The aim is to find the pressure at which the volume per atom of LaYGa2O6 (R32) equals 11.47 Å³ to within 0.04 Å³. Calculations were performed with PBE in Quantum ESPRESSO. Calculations are available only at 0, 5, 10 and 15 GPa.

The initial calculation at 0 GPa yields 11.79 Å³. The result is too high. The side of the next step is fixed by the fact that pressure lowers the volume per atom, and the run at 10 GPa gave 11.18 Å³. Drawing a straight line through the last two points places the target at about 5.2 GPa. The run at 5 GPa, the nearest available setting, gives 11.46 Å³. This value lies within the tolerance of the target, and the search stops here.